This section seeks, among 9 films with (010) faces, a crystal whose ionisation energy equals 5.737 eV to within 0.090 eV, with each candidate calculated in turn using PBEsol as implemented in GPAW 26.7.0. For each of the candidates, the band gap is known from previous calculations, as summarised in the table that follows.

| candidate | crystal structure | film | band gap (eV) |
|---|---|---|---|
| Si6GeC(010) | Cm | 3.7 Å | 0.70 |
| Ga4InSb2As3(010) | Cm | 4.2 Å | 1.25 |
| Al6Sb3AsP2(010) | Cm | 18.6 Å | 0.35 |
| Pb2TeSe(010) | Pmc2_1 | 15.0 Å | 0.22 |
| ZrHfO4(010) | P2_1/m | 6.9 Å | 4.27 |
| SrCl2(010) | – | 13 Å, Cl at the surface | 5.03 |
| Si2GeSnC2(010) | Cm | 6.9 Å | 0.23 |
| Pb2O3(010) | Cmcm | 5.5 Å | 1.64 |
| Ge3SnTe4(010) | Cm | 6.3 Å | 0.34 |

Earlier results for films with (010) faces show that those with a larger band gap mostly have a higher ionisation energy, and this trend guides the choice of candidates.

The search opens with Al6Sb3AsP2(010), for which the ionisation energy comes to 4.769 eV.

The result lies below the target, so the next candidate should have a larger band gap. This is Pb2O3(010), whose band gap is 1.64 eV, and it yields 5.505 eV.

The result is too low, so a candidate with a larger band gap is needed, and ZrHfO4(010), at 4.27 eV, gives 6.866 eV.

After three runs, the search ends without a match. Taken together with the rule that guided the selection, the results so far place the wanted crystal at a band gap between 1.64 eV and 4.27 eV, yet none of the candidates still untried falls within that interval. The closest result obtained was that of Pb2O3(010), at 5.505 eV.